Screening crystals of four elements for a wanted value of maximum zone-centre phonon frequency without LO shift

Question: which of these 16 crystals of four elements reaches a maximum zone-centre phonon frequency without LO shift of 608.20 cm⁻¹, within 20.00 cm⁻¹? I answer it by calculating candidates one by one with SevenNet-0 in SevenNet 0.13.0.

I start from the volumes per atom found in earlier calculations, listed here for each candidate.

| candidate | structure | volume per atom (Å³) |
|---|---|---|
| La2LuScO6 | Pm | 14.75 |
| TiV2CN2 | P-6m2 | 9.47 |
| Al4SbAs2P | R3m | 24.20 |
| MnFeCo3Ni3 | R-3m | 11.10 |
| SiGeSn2O8 | Cmmm | 10.69 |
| Cu2HgSnO4 | I-42m | 14.28 |
| Nb2CrWN4 | P-3m1 | 10.46 |
| Y2AlGa2N5 | R3m | 11.47 |
| Hf2Ti2VN5 | R3m | 10.37 |
| SrZrNi2Sb2 | R3m | 23.29 |
| Ti2Pd2SiGe | Pmn2_1 | 15.41 |
| Ga2In3Sb2As3 | R3m | 29.79 |
| Sn4TeSeS2 | Pmmm | 27.66 |
| InAgAuPd | P3m1 | 21.27 |
| Sr2TiNbO6 | I4/m | 12.90 |
| LiTi2AlO6 | P4/mmm | 11.16 |

I choose using a trend from earlier results for crystals of four elements: where the volume per atom is larger, the maximum zone-centre phonon frequency without LO shift is mostly lower.

I begin with Cu2HgSnO4 and get a maximum zone-centre phonon frequency without LO shift of 490.63 cm⁻¹. Too low. I move to a smaller volume per atom and choose Nb2CrWN4 (10.46 Å³), which gives 444.00 cm⁻¹. Contrary to the rule of thumb, Nb2CrWN4 brings me further from the target. I note that the volume per atom is not all that counts and carry on. Since that falls short, I pick TiV2CN2, with the smaller volume per atom of 9.47 Å³. Its result is 594.52 cm⁻¹. That matches the target of 608.20 cm⁻¹ within the tolerance, so I stop here.